One candidate at a time, EAM calculations in LAMMPS 22 Jul 2025 give the Debye temperature of 11 crystals that contain palladium, until one reaches 237.06 K within 3.00 K.

Values of the mean nearest-neighbour distance, known from earlier calculations, are available for every candidate:

| candidate | mean nearest-neighbour distance (Å) |
|---|---|
| Fe2CoNiPd2 (Amm2) | 2.575 |
| Co4Ag3Pd (R-3m) | 2.696 |
| Ag3Pd (P-6m2) | 2.828 |
| Co5NiPd (Cm) | 2.497 |
| Co6NiPd (Pmm2) | 2.500 |
| FeCoPdPt (Pmmm) | 2.614 |
| FeCo2Pd3 (Cm) | 2.586 |
| FeCoAuPd (Pmmm) | 2.662 |
| Fe5Pd4Pt (P4/mmm) | 2.636 |
| Fe2Ni4PdPt (Amm2) | 2.511 |
| NiPd (Pmmn) | 2.570 |

The choice of candidate follows a trend from earlier results for crystals that contain palladium: where the mean nearest-neighbour distance is larger, the Debye temperature is mostly lower. The first candidate is Fe2CoNiPd2, with a Debye temperature of 329.85 K. Since the value is above the target, a crystal with a larger mean nearest-neighbour distance is chosen next. This is Ag3Pd, at 2.828 Å, and it gives 236.72 K. The result is close enough to the target, and the search stops at this crystal.